Films that contain indium: screening by ionisation energy

Which of these 10 films that contain indium reaches an ionisation energy of 6.710 eV within 0.090 eV? Running them in turn with PBE in VASP. The table lists the band gap for each candidate. These values come from earlier calculations.

\begin{tabular}{lrrr}
\hline
candidate & crystal structure & film & band gap (eV) \\
\hline
InHO2(100) & Pmn2\_1 & 6.7 Å & 1.58 \\
Ga2In3AsP4(11-20) & R3m & 6.2 Å & 0.63 \\
In2S3(10-11) & R-3c & 5.5 Å & 1.39 \\
In2SbP(11-20) & P3m1 & 17.8 Å & 0.22 \\
GaIn2As2P(11-20) & P3m1 & 4.2 Å & 1.65 \\
ScInS3(10-10) & P6\_3/mmc & 14.4 Å & 0.93 \\
LaInCu2O4(010) & C2/m & 5.5 Å & 0.96 \\
AlInHgO4(11-20) & R3m & 5.0 Å & 1.70 \\
InCuO2(11-20) & P6\_3/mmc & 6.7 Å & 0.29 \\
GaInP2(11-20) & R3m & 8.1 Å & 1.41 \\
\hline
\end{tabular}

Among films that contain indium, earlier results link a larger band gap to a higher ionisation energy in most cases. The choice follows this.

1. Began with ScInS3(10-10), which gives 5.580 eV.
2. This is below the target, so a crystal with a larger band gap is next: GaIn2As2P(11-20), with 1.65 eV. It gives 5.266 eV.
3. Result for GaIn2As2P(11-20) went the wrong way. Band gap alone does not decide it. Continuing. Under target, so larger band gap next. Candidate AlInHgO4(11-20), band gap 1.70 eV. Result: 6.733 eV.

So this crystal meets the target of 6.710 eV. Search finished after three runs.